Goal: among 12 crystals that contain sulfur, find one with a maximum zone-centre phonon frequency without LO shift of 372.9 cm⁻¹ within 4.0 cm⁻¹. The maximum zone-centre phonon frequency without LO shift is computed with Stillinger-Weber in LAMMPS 22 Jul 2025 for one candidate after another.

From earlier calculations I already have the bulk modulus of every candidate. They are listed here.

```
candidate,structure,bulk modulus (GPa)
Hg5TeS4,I-4m2,61.5
Hg5SeS4,Imm2,64.8
Zn2Cd4TeS5,P3m1,73.1
Zn3Cd5Se7S,R3m,59.5
Cd5HgSe4S2,P3m1,55.7
Zn3Hg3Se2S4,P3m1,74.3
Zn3Cd5SeS7,R3m,72.0
CdHg7Te2S6,P3m1,58.9
Cd2HgSeS2,I-4m2,60.6
Zn2Hg2Te2SeS,Pmm2,62.9
Hg3SeS2,P3m1,62.4
Zn5Cd2S7,R3m,81.6
```

I picked the candidate using earlier results for crystals that contain sulfur, where the maximum zone-centre phonon frequency without LO shift is mostly higher when the bulk modulus is higher.

The first calculation, for Zn3Hg3Se2S4, gives a maximum zone-centre phonon frequency without LO shift of 445.6 cm⁻¹. That is too high, so the next candidate should have a lower bulk modulus. I chose Hg5TeS4, whose bulk modulus is 61.5 GPa. It gives 345.4 cm⁻¹. Linear estimate from the last two results: a bulk modulus of about 65.0 GPa. Nearest remaining candidate: Hg5SeS4, with 64.8 GPa. Result: 346.5 cm⁻¹. Below the target, so next comes Zn3Cd5SeS7, whose bulk modulus is higher at 72.0 GPa. It gives 444.1 cm⁻¹. Result: no match. Based on the results so far and the search rule, the crystal I am looking for should have a bulk modulus between 64.8 GPa and 72.0 GPa, but none of the untried candidates falls in that range. The closest was Hg5SeS4, at 346.5 cm⁻¹. Total effort: four runs.